# Matching a target density within crystals of two elements

Search among 8 crystals of two elements for a density of 7.834 g/cm³ within 0.200 g/cm³, calculating one candidate at a time with PBE-EpsX in VASP 6.6.1.

Mean atomic mass is known for all candidates and listed here:

```
candidate    structure  mean atomic mass (u)
PbSe         rock salt                143.09
ZnSe       zinc blende                 72.18
PbTe         rock salt                167.40
SrTe         CsCl type                107.61
GaP        zinc blende                 50.35
GaAs       zinc blende                 72.32
BN         zinc blende                 12.41
BAs        zinc blende                 42.87
```

For crystals of two elements, earlier results link a higher mean atomic mass mostly to a higher density, which guides the next choice.

1. Start with ZnSe. Its density is 5.115 g/cm³.
2. The value lies below the target, and a candidate with a higher mean atomic mass is taken: PbTe (167.40 u), which gives 7.879 g/cm³.

This crystal lies within tolerance of the target, and the search is complete.